Finding the biaxial strain in the (10-10) plane that gives InBO3 (R-3c) the wanted mean nearest-neighbour distance

To find out at which biaxial strain in the (10-10) plane the mean nearest-neighbour distance of InBO3 (R-3c) equals 1.5223 Å within 0.0010 Å, a series of r2SCAN runs was made in VASP 6.6.1. The available runs cover -4.5, -3, -1.5 and 0 %, and nothing in between or beyond.

At -4.5 %, the first result is 1.5160 Å. So far the result is too low. We know that stretching a crystal usually moves its atoms apart, so the search moves to -1.5 %. That run gives 1.5299 Å.

From the last two runs, a linear estimate gives roughly -3.1 %. The next run is at -3 %, the nearest available, and gives 1.5227 Å. That result is within the tolerance, which ends the search.